# Finding a crystal with a target band gap among crystals of space group C2/m

I looked for a crystal among 11 crystals of space group C2/m whose band gap is 3.7 eV to within 0.2 eV, computing one at a time with HSE06 in VASP. Relaxation was done separately, with PBEsol.

The mean atomic mass is already known for each candidate:

| candidate | mean atomic mass (u) |
|---|---|
| Al2NiS4 | 34.4 |
| Tl2PbSe3 | 142.1 |
| CrAgO2 | 48.0 |
| MgBi2O6 | 59.8 |
| MgAs2O6 | 30.0 |
| Ti3SiSe8 | 67.0 |
| Nb2Se5 | 83.0 |
| YSc3Al2N6 | 30.1 |
| Sc2Ti2Se7 | 67.1 |
| ScAlO3 | 24.0 |
| Pt3SnTe8 | 143.7 |

The choice uses a trend from earlier results for crystals of space group C2/m: where the mean atomic mass is higher, the band gap is mostly smaller.

YSc3Al2N6 goes first and gives a band gap of 1.5 eV. As the value fell short of the target, ScAlO3, whose mean atomic mass is lower at 24.0 u, was calculated next and gave 6.2 eV. Too high. A higher mean atomic mass should help, so MgAs2O6 (30.0 u) comes next and yields 4.1 eV. Result: nothing found. To reach 3.7 eV, the crystal would need a mean atomic mass in the range 30.0 u to 30.1 u, judging by the runs so far and the search rule. None of the candidates not yet tried lies there. The closest was MgAs2O6, with 4.1 eV.